A target elastic constant C12 among crystals that contain aluminium

Among 15 crystals that contain aluminium, I looked for one with an elastic constant C12 of 112 GPa, give or take 4 GPa. Each candidate was calculated separately with SevenNet-0 in SevenNet.

Here is the volume per atom for each candidate, taken from earlier calculations:

| candidate | structure | volume per atom (Å³) |
|---|---|---|
| Zn2Al3GaO8 | R-3m | 10.0 |
| MnAlSi | P4/nmm | 13.9 |
| Al2CuIr | P4/mmm | 13.7 |
| Sc3Zn2AlO8 | R-3m | 11.6 |
| Al6Co2NiRu3 | P-3m1 | 12.7 |
| ZrMnAlCo | F-43m | 14.3 |
| Al2Ni | antifluorite | 14.9 |
| Al3CuAg | P3m1 | 16.6 |
| Al2Ga4SbN5 | P3m1 | 13.8 |
| Ti2AlCu | P3m1 | 15.8 |
| La2ScAlO6 | R-3 | 12.3 |
| AlAuPd6 | P4/mmm | 15.6 |
| TaAl12 | Im-3 | 16.9 |
| Al2GaSb3 | P3m1 | 30.2 |
| AlB2 | P6/mmm | 8.6 |

Earlier results for crystals that contain aluminium show that a larger volume per atom mostly goes with a lower elastic constant C12, so that's a useful guide for picking the next candidate.

Starting with TaAl12, the calculated elastic constant C12 is 71 GPa.

The value falls short, so the search moves to a smaller volume per atom. Sc3Zn2AlO8, with 11.6 Å³, comes out at 110 GPa.

This crystal fits 112 GPa, which means the search is over after two runs.